# Locating a wanted minimum direct gap among crystals that contain gallium

The task in this entry is to find, among 11 crystals that contain gallium, one whose minimum direct gap is 2.59 eV within 0.10 eV. Each candidate is calculated separately with LDA in CP2K 2026.2. The structures used here had been relaxed beforehand with PBEsol, not with the method of the calculations themselves. For every candidate I already have the mean atomic mass, as the following table shows.

```json
[
  {"candidate": "Al2Ga2AsP3 (Pm)", "mean atomic mass (u)": 45},
  {"candidate": "Ga3In2N5 (C2)", "mean atomic mass (u)": 51},
  {"candidate": "ScAl2Ga3N6 (P3m1)", "mean atomic mass (u)": 33},
  {"candidate": "Al2Ga2B3As7 (I-4m2)", "mean atomic mass (u)": 54},
  {"candidate": "ScGaO3 (R32)", "mean atomic mass (u)": 33},
  {"candidate": "AlGaO3 (C2/m)", "mean atomic mass (u)": 29},
  {"candidate": "GaN (zinc blende)", "mean atomic mass (u)": 42},
  {"candidate": "Al3Ga2In2P7 (I-4m2)", "mean atomic mass (u)": 48},
  {"candidate": "Ga3AlN4 (Cm)", "mean atomic mass (u)": 37},
  {"candidate": "NaGaO2 (R-3m)", "mean atomic mass (u)": 31},
  {"candidate": "Y2GaN3 (P3m1)", "mean atomic mass (u)": 48}
]
```

Earlier results for crystals that contain gallium show that those with a higher mean atomic mass mostly have a smaller minimum direct gap, and I use this to guide the choice.

The first candidate is AlGaO3, and its minimum direct gap comes out as 3.41 eV. That is too high, so I turn to a crystal with a higher mean atomic mass: Ga3AlN4, whose mean atomic mass is 37 u. It gives 2.41 eV. To bring the value up I take ScAl2Ga3N6, whose mean atomic mass of 33 u is lower. It yields 2.65 eV. This crystal meets the target of 2.59 eV, so the search ends here.